In this exercise, the shear modulus of 11 crystals that contain cadmium is calculated one candidate at a time, using r2SCAN+rVV10 in the unnamed plane-wave code, until one comes within 1 GPa of 22 GPa. For each candidate the formation energy is known from earlier work, and the values are shown below.

| candidate | formation energy (eV/atom) |
|---|---|
| CdSO4 (Pmn2_1) | -1.6030 |
| MgZn3Cd2Se3S3 (P31m) | -0.9251 |
| CdCoSe2 (P-4m2) | -0.2433 |
| CdPbI4 (R-3m) | -0.9817 |
| CdPbI4 (P3m1) | -0.9821 |
| CdI2 (R-3m) | -0.9801 |
| MgCdH4O4 (C2/m) | -1.5333 |
| MgZnCd2S2O2 (Amm2) | -1.3771 |
| Cd2TeSe (P3m1) | -0.5972 |
| Cd2AsI (P3m1) | -0.3927 |
| Mg2Zn3CdSe3S3 (P31m) | -1.0580 |

Among crystals that contain cadmium, a higher formation energy has mostly gone with a lower shear modulus in earlier results. This helps us decide which candidate to try.

1. First, MgCdH4O4 is calculated, giving a shear modulus of 35 GPa.
2. The value lies above the target, and the next choice is therefore MgZn3Cd2Se3S3, with a higher formation energy of -0.9251 eV/atom. Its result is 22 GPa.

As this falls within the tolerance, the search ends with this crystal, after two runs in total.